## Setting the biaxial strain in the (0001) plane for a target density in NbVW2S8 (P3m1)

For NbVW2S8 (P3m1), the goal is a density of 6.048 g/cm³, with a tolerance of 0.020 g/cm³. The setting to vary is the biaxial strain in the (0001) plane, and each run is a PBE+D3(BJ) calculation in VASP. The available runs cover 0, +0.75, +1.5 and +2.25 % and nothing in between.

The first run, at 0 %, gives 6.082 g/cm³. It is known that stretching a crystal usually lowers its density. With the current value too high, the search moves to +0.75 % and obtains 6.004 g/cm³. Between 0 % and +0.75 %, neighbours among the available settings, the results bracket the target of 6.048 g/cm³ without either landing inside the tolerance. 0 % comes closest, at 6.082 g/cm³. Linear interpolation places the target at about +0.33 %.